### Searching crystals that contain fluorine for a given volume per atom

The aim is to find, among 12 crystals that contain fluorine, one with a volume per atom of 25.32 Å³, within 0.60 Å³. Candidates are calculated one by one with PBE in VASP.

The table lists the known mean atomic mass for each candidate.

```
candidate                  mean atomic mass (u)
GaSeF (F222)                                 56
CrBiF3 (cubic perovskite)                    64
HoAuF4 (Cmmm)                                73
NaF (I4mm)                                   21
ReF4 (Pm-3m)                                 52
LaScF2 (Fd-3m)                               55
GaF (CsCl type)                              44
TiCl2F (P-6m2)                               34
CaCdF4 (P4/mmm)                              38
KMgF3 (P4/mmm)                               24
Sc4PbF2 (P6/mmm)                             61
TaCl3F (Cm)                                  61
```

Earlier results for crystals that contain fluorine suggest that a higher mean atomic mass usually comes with a larger volume per atom. The search uses this.

1. For TaCl3F, the first candidate, the volume per atom comes out as 27.59 Å³.
2. The last result is too high. A lower mean atomic mass points to LaScF2 (55 u), which gives 25.36 Å³.

This crystal meets the target of 25.32 Å³, and the search ends after two runs.